# Density of SiO2 (P1) as a function of biaxial strain in the (001) plane

For SiO2 (P1), we searched for the biaxial strain in the (001) plane at which the density equals 1.982 g/cm³ to within 0.005 g/cm³, using PET-MAD-S 1.6 as implemented in UPET. The setting can take only the values -3.6, -2.4, -1.2 and 0 %, and no other values were available for the calculations.

The first run, at 0 %, gives 1.952 g/cm³.

At this point the value is too low. It is known that stretching a crystal usually lowers its density. Following this, we chose −2.4 %, which gives 2.017 g/cm³.

Fitting a straight line to the last two points gives an estimate of about −1.1 %. The next run is at the nearest available setting, −1.2 %, and gives 1.979 g/cm³.

This is within the tolerance, so the search is complete.